### A target electronic permittivity among crystals with the spinel structure

This search covers 9 crystals with the spinel structure. The target is an electronic permittivity of 6.403, within 0.100. PBE calculations in VASP 6.6.1 are run for one candidate at a time. The candidates and their band gaps, known from earlier calculations, are shown in the table below.

```
candidate,band gap (eV)
Al2CdS4,2.455
CaLu2S4,2.685
MgAl2S4,2.531
Mg2ZrO4,4.514
MgAl2O4,5.128
Sc2ZnO4,2.961
ZnAl2O4,3.839
CaRh2O4,1.196
Mg2TiO4,4.359
```

Within crystals with the spinel structure, the band gaps and electronic permittivities from earlier results mostly move in opposite directions. A larger band gap thus points to a lower electronic permittivity. This guides which candidate is tried next.

The calculation for MgAl2O4 comes first. It yields 3.069.

Too low, so we move to a smaller band gap. The candidate is Al2CdS4, at 2.455 eV. The calculation yields 6.363.

This crystal fulfils the target of 6.403. The search is complete.